Goal: the pressure that brings the lattice parameter a of ZnS (wurtzite) to 3.7645 Å, within 0.0050 Å. Each run is a calculation with Stillinger-Weber in LAMMPS. Runs are possible only at the following settings: 0, 2.5, 5 and 10 GPa.

The first run, at 0 GPa, gives 3.8225 Å. The value so far is too high. Since pressure usually shortens the lattice parameters, the next run moves to 2.5 GPa, which gives 3.7892 Å.

A straight line through the last two runs reaches the target at about 4.4 GPa. The nearest available setting is 5 GPa, which gives 3.7654 Å. That is close enough to the target of 3.7645 Å, and the search stops after three runs.